## Searching crystals that contain niobium for a given formation energy

Out of 11 crystals that contain niobium, which one has a formation energy of -1.41 eV/atom, within 0.10 eV/atom? We calculate formation energy one candidate at a time with r2SCAN in VASP.

The table below collects the mean nearest-neighbour distance of the candidates, as found in earlier calculations.

```
candidate,structure,mean nearest-neighbour distance (Å)
TaNbC2,Cm,2.2236
Y3NbO7,Cmcm,2.0859
Nb5S4,I4/m,2.5161
TiTa2Nb2N5,P-6m2,2.2101
TiNbWC2,R3m,2.1368
Nb2VN3,P-6m2,2.1704
NbWMo6,Pmmm,2.7373
KBaTiNbO6,F-43m,2.1606
NbGa2W5,P-4m2,2.5686
TiTaNb2Ni8,R3m,2.4736
TaNb3N4,R-3m,2.1941
```

Looking at earlier results for crystals that contain niobium, we see that a larger mean nearest-neighbour distance usually comes with a higher formation energy. That tells us where to look. The first candidate is KBaTiNbO6, which gives -3.13 eV/atom. Too low. Next is TiTaNb2Ni8, whose mean nearest-neighbour distance is larger at 2.4736 Å, and it gives -0.22 eV/atom. The value being too high, the search turns to TaNbC2, which has a smaller mean nearest-neighbour distance (2.2236 Å). Its calculated value is -0.72 eV/atom. Since the result is above the target, we pick Nb2VN3 with its smaller mean nearest-neighbour distance of 2.1704 Å. That gives -1.32 eV/atom. So the search stops here: this crystal is the one, found after four runs.